Screening crystals of space group C2/m by their Sommerfeld coefficient

Which of these 13 crystals of space group C2/m has a Sommerfeld coefficient of 3.310 mJ/(K²·mol of atoms), within 0.800 mJ/(K²·mol of atoms)? The Sommerfeld coefficient is calculated for one candidate at a time with PBEsol+DMFT in w2dynamics. Relaxation of the structures was done separately, with PBEsol. The calculations assume a paramagnet at 600 K. From earlier calculations, we already know the quasiparticle mass enhancement of every candidate. The table lists them.

| candidate | mass enhancement |
|---|---|
| CoNi4 | 2.437 |
| CoCu5 | 2.658 |
| Nb2S5 | 1.032 |
| FeRh2S4 | 1.965 |
| Fe3Ni | 3.245 |
| Nb2Co7 | 1.599 |
| FeCo3Si2 | 1.868 |
| CoRu5Sn6 | 1.921 |
| Nb2Se5 | 1.030 |
| Mn2NiS4 | 2.713 |
| Hf2Nb4C3 | 1.055 |
| CoNi5 | 2.523 |
| Ti3Co4Ag | 1.405 |

We can use a trend seen before in crystals of space group C2/m: a larger quasiparticle mass enhancement mostly comes with a larger Sommerfeld coefficient. It points to the next candidate.

1. The search opens with Nb2Se5, whose Sommerfeld coefficient is 0.536 mJ/(K²·mol of atoms).
2. That is below the target. A crystal with a larger quasiparticle mass enhancement should help, so Ti3Co4Ag (1.405) is next, giving 2.589 mJ/(K²·mol of atoms).

That fits the target of 3.310 mJ/(K²·mol of atoms). The crystal is found after two runs.